### Adjustment of pressure to reach a specified band gap for KNbO3 (cubic perovskite)

This search addresses the pressure at which KNbO3 (cubic perovskite) attains a band gap of 2.08 eV (tolerance 0.03 eV), using the unnamed plane-wave code at the PBE level. Only the settings -1, 0, 3, 7, 15, 30, 50, 75 and 100 GPa were accessible to the calculations.

The search is started at 0 GPa, where 1.53 eV is obtained.

This falls short of the target, and with only one run available the direction of change is unknown. A run at 15 GPa gives 1.68 eV.

From a straight line through the two most recent results, the target is expected at about 55.0 GPa. At 50 GPa, the nearest available setting, 1.89 eV is obtained.

Linear estimation based on the last two runs gives a setting of about 81.7 GPa. The run at 75 GPa, the closest available, results in 1.99 eV.

The target is estimated at roughly 97.5 GPa by a straight line through the last two points. The calculation is performed at the nearest available setting, 100 GPa, giving 2.06 eV.

The target of 2.08 eV is thus met within the tolerance, and no further runs were required.